In this part I wanted to find out which of 10 crystals that contain yttrium has a formation energy of -2.8274 eV/atom, within 0.1000 eV/atom. I calculated the formation energy for one candidate at a time with PBE in ABINIT.

For each candidate, the volume per atom is known from earlier calculations, as shown in the following table.

| candidate | structure | volume per atom (Å³) |
|---|---|---|
| YNb | CsCl type | 23.56 |
| YNbSi2O8 | I-4m2 | 11.29 |
| YTaO4 | P-4m2 | 11.64 |
| YN | rock salt | 14.79 |
| YAg3 | Fm-3m | 20.82 |
| YGa4InN6 | Cm | 13.32 |
| Y3Cu2Au | P-3m1 | 21.97 |
| YNb | R-3m | 23.47 |
| Y2MgAu2Sn | P3m1 | 23.98 |
| YSc2AlN4 | P2/m | 11.73 |

My choice was guided by a trend in earlier results for crystals that contain yttrium: those with a larger volume per atom mostly also have a higher formation energy. The first candidate I calculated was YAg3, and its formation energy came out as -0.2375 eV/atom. The value was too high. I therefore picked YNbSi2O8, with a smaller volume per atom of 11.29 Å³, and got -2.8613 eV/atom. This crystal is the one I was looking for, so the search ended there.